Which of 11 crystals that contain chlorine has a refractive index of 1.853, within 0.030? We calculate the refractive index one candidate at a time with PBE in VASP.

From earlier calculations, the band gap is already known for every candidate:

| candidate | band gap (eV) |
|---|---|
| Ag4BrCl3 (Pm-3m) | 0.70 |
| Li2ClF (P4/mmm) | 6.62 |
| AgCl (rock salt) | 0.92 |
| Ca6BiPCl6 (P4/mmm) | 1.70 |
| ZnSnCl6 (R-3) | 1.73 |
| Na3LiBr2Cl2 (Cmm2) | 4.27 |
| Rb2PtCl6 (Fm-3m) | 1.90 |
| Na6BrCl5 (Cmmm) | 4.80 |
| KClO3 (R3m) | 5.25 |
| K2TiCl6 (Fm-3m) | 2.11 |
| Na3LiCl4 (P-43m) | 4.98 |

In earlier results for crystals that contain chlorine, the ones whose band gap is larger mostly have a refractive index that is lower, so the band gap is a useful guide here. Our first calculation is for Rb2PtCl6 and gives 1.746. Below the target. Ag4BrCl3 has a smaller band gap, 0.70 eV, and gives 2.273. Drawing a straight line through the last two points, the target should sit at a band gap near 1.66 eV. The closest remaining candidate is Ca6BiPCl6 at 1.70 eV, which gives 2.135. The result is too high, so the next band gap should be larger. ZnSnCl6 has 1.73 eV. It gives 2.073. No candidate left to try has a band gap between 1.73 eV and 1.90 eV, which is where the results so far and the search rule place the wanted crystal. The search therefore ends without finding it. For reference, the closest value was 1.746, for Rb2PtCl6.